The aim is the biaxial strain in the (0001) plane giving EuAgSb (P6_3/mmc) a density of states near the Fermi level of 2.038 states/eV per atom, within 0.020 states/eV per atom, found by PBEsol calculations in VASP 6.6.1. Values exist only at 0, +1.2, +2.4 and +3.6 %, with no intermediate settings.

The first run, at 0 %, gives 1.867 states/eV per atom. The next run uses +1.2 % and gives 2.041 states/eV per atom. It lies on the only remaining side, because the first run, at an extreme setting, was too low. This meets the target of 2.038 states/eV per atom: at +1.2 % the value is 2.041 states/eV per atom, after two runs.